# Searching crystals that contain fluorine for a target minimum direct gap

This page follows a search among 8 crystals that contain fluorine for a minimum direct gap of 2.71 eV, within 0.20 eV. Each candidate gets its own SCAN calculation in GPAW 26.7.0. We take the structures from an earlier relaxation with r2SCAN.

We start from the mean atomic mass, already known for all candidates:

```
candidate          mean atomic mass (u)
Na3AlF6 (Fm-3m)                   20.99
K2NaRhF6 (Fm-3m)                  31.81
BaZnAsF (P4/nmm)                  74.16
Na3InF6 (Fm-3m)                   29.78
Rb2NaRhF6 (Fm-3m)                 41.08
CaF2 (fluorite)                   26.02
Na3GaF6 (Fm-3m)                   25.27
BaMgAsF (P4/nmm)                  63.89
```

Among crystals that contain fluorine, a higher mean atomic mass mostly goes with a smaller minimum direct gap, according to earlier results. This guides which candidate we try.

First comes Na3AlF6, with a result of 6.95 eV.

This is too high, so we move to a crystal with a higher mean atomic mass: Rb2NaRhF6, with 41.08 u. It gives 2.66 eV.

This crystal matches the target of 2.71 eV, and the search ends.